It was to be determined which of 10 films that contain mercury has an electron affinity of 2.803 eV within 0.050 eV. Candidates were calculated one after the other using VASP 6.6.1 at the HSE06 level. All structures had been relaxed previously, using PBE. From earlier calculations, the following values of band gap are available for the candidates.

| candidate | crystal structure | film | band gap (eV) |
|---|---|---|---|
| Na6HgPb2O6(110) | – | 7 Å, Pb at the surface | 2.3 |
| MgHg2Te2Se(100) | I-4m2 | 6.9 Å | 1.5 |
| Cu2HgI4(101) | I-42m | 16.7 Å | 1.9 |
| ZnCdHgSe3(11-20) | P3m1 | 6.4 Å | 2.1 |
| CdHgTeSe(11-20) | R3m | 6.8 Å | 1.8 |
| ZnHg2SeS2(11-20) | P3m1 | 6.2 Å | 2.0 |
| HgTe(110) | zinc blende | 4.7 Å | 1.9 |
| Hg2SeS(10-10) | P6_3mc | 7.5 Å | 1.1 |
| Hg2As3I(001) | C2/c | 4.2 Å | 2.0 |
| HgS(10-10) | wurtzite | 14.7 Å | 1.0 |

Among films that contain mercury, a larger band gap has mostly been found together with a smaller electron affinity in earlier results. The choice of the next candidate is guided by this.

For Hg2SeS(10-10), calculated first, the result was 4.876 eV.

The value exceeds the target. Accordingly, Na6HgPb2O6(110), whose band gap is larger at 2.3 eV, was calculated next and yielded 2.797 eV.

This crystal is therefore the one that was sought, and the search is ended.